It is to be found which of 12 crystals of space group I-4 reaches an elastic constant C12 of 42.26 GPa to within 7.00 GPa. For this, SevenNet-l3i5+D3(BJ) calculations in SevenNet 0.13.0 are run on one candidate at a time.

Below, the candidates are listed together with their formation energy, known from earlier calculations.

| candidate | formation energy (eV/atom) |
|---|---|
| Al4GaP5 | -0.5577 |
| SiGeSn2O8 | -1.8718 |
| LiPbBO4 | -1.7057 |
| ScBiO4 | -1.6013 |
| Zn4SiGeO8 | -1.8196 |
| Al4GaAsP4 | -0.5291 |
| ScTi2TaO8 | -3.0828 |
| GaCu2BSe4 | -0.2696 |
| AlNO4 | -1.0694 |
| GaIn4P5 | -0.2228 |
| GaNO4 | -0.6209 |
| LaScTa2O8 | -3.1837 |

Among crystals of space group I-4, a higher formation energy has mostly been found together with a lower elastic constant C12 in earlier results. The choice of the next candidate is guided by this.

A first calculation was made for Al4GaP5, giving 63.73 GPa. That is too high, so the next candidate should have a higher formation energy: GaIn4P5, with a formation energy of -0.2228 eV/atom. It gives 38.20 GPa. This is the crystal that was looked for, and no further candidates are examined. In total, two runs were required.